This record follows a search through 10 crystals of space group Pmm2 for a formation energy of -3.322 eV/atom, within 0.050 eV/atom. Each candidate is calculated in turn with SevenNet-0+D3(BJ), using SevenNet 0.13.0.

Earlier calculations provide the volume per atom for all candidates. They are collected here.

```
candidate	volume per atom (Å³)
Zr2HfGeO8	11.036
LaNbPb2O6	17.474
B2SbAs	15.754
NaLiTa2O6	12.482
Na2TaNbO6	12.630
CaTi2PbO6	12.981
Zr2HfTiO8	10.914
KLiTa2O6	12.713
NaYSO	22.510
Ca12SiGe3O4	20.445
```

We rely on a trend seen in earlier results for crystals of space group Pmm2. Those with a larger volume per atom mostly have a higher formation energy.

First we calculate Na2TaNbO6, which gives -2.585 eV/atom.

Since the result exceeds the target, the next choice is Zr2HfGeO8, whose volume per atom of 11.036 Å³ is smaller. It yields -2.913 eV/atom.

The result lies above the target, so the search moves to a smaller volume per atom. Zr2HfTiO8, at 10.914 Å³, gives -3.322 eV/atom.

This crystal meets the target of -3.322 eV/atom, and the search stops after three runs.